We have 8 crystals that contain hafnium. We want one whose minimum direct gap is 3.0 eV, give or take 0.1 eV. Candidates are calculated one by one with r2SCAN in VASP.

Below is the formation energy for each candidate. These values come from earlier calculations.

```
candidate  structure  formation energy (eV/atom)
Zr2HfTiO8         P2                       -3.68
HfNbO4          C2/m                       -3.28
HfGe3O8         Immm                       -2.30
SrCaHf2O6     P4/mmm                       -3.65
ZrHfGe2O6       Amm2                       -2.57
BaSrHf2O6       Imm2                       -3.74
ZrHf2GeO8       C2/m                       -3.30
HfGe3O8         C2/m                       -2.31
```

Among crystals that contain hafnium, a higher formation energy mostly goes with a smaller minimum direct gap. We use this to choose the next candidate.

Start with BaSrHf2O6. The calculated minimum direct gap is 4.5 eV. A higher formation energy should bring the value down. So we try HfNbO4, at -3.28 eV/atom. The result is 0.5 eV. The last two results, joined by a straight line, point to a formation energy of roughly -3.57 eV/atom. Next: SrCaHf2O6 (-3.65 eV/atom), result 4.7 eV. That is too high. So we pick a crystal with a higher formation energy: ZrHf2GeO8, whose formation energy is -3.30 eV/atom. It gives 3.0 eV. The search ends with ZrHf2GeO8, at 3.0 eV, after four runs.